This entry records a search for the strain along [001] under uniaxial stress that brings the mean nearest-neighbour distance of ZrHf2TiO8 (Pm) to 2.0159 Å, with a tolerance of 0.0006 Å. Each run uses PBEsol in VASP. Runs can be carried out at -3.6, -2.4, -1.2 and 0 %, and nowhere in between.

The initial calculation, at -2.4 %, returns 2.0112 Å.
At this stage the result is too low. It is known that stretching a crystal usually moves its atoms apart, so the search moved to -1.2 %, which gave 2.0155 Å.
As this is within the tolerance around the target, the search ends.